Using PET-OMAD-S in UPET 0.3.1, the biaxial strain in the (0001) plane was adjusted from run to run to bring the mean nearest-neighbour distance of PbSbAsO6 (P312) to 1.950 Å, within 0.002 Å. The available settings are limited to -2.4, -1.2, 0, +1.2 and +2.4 %.

Run 1 is at 0 % and gives 1.968 Å.

It is known that stretching a crystal usually moves its atoms apart. As the value at this point was too high, -2.4 % was chosen next and returned 1.951 Å. That lies close enough to 1.950 Å, and the search stops after two runs.